**Biaxial strain in the (110) plane required for a target volume per atom in Ti2N (rutile)**

For Ti2N (rutile), the biaxial strain in the (110) plane that gives a volume per atom of 11.849 Å³ within 0.020 Å³ is determined with MACE-MPA-0, using MACE 0.3.16. Calculations can be carried out at -3, -2, -1 and 0 % and at no other settings.

At -1 %, a value of 12.148 Å³ is obtained in the first run. Because stretching a crystal usually gives it more volume, and the value so far is too high, the search was moved to -3 %. A value of 11.843 Å³ was found.

The target of 11.849 Å³ is thereby met within the tolerance. No further runs are needed. An interpolation between the runs gives about -2.96 % for exactly 11.849 Å³.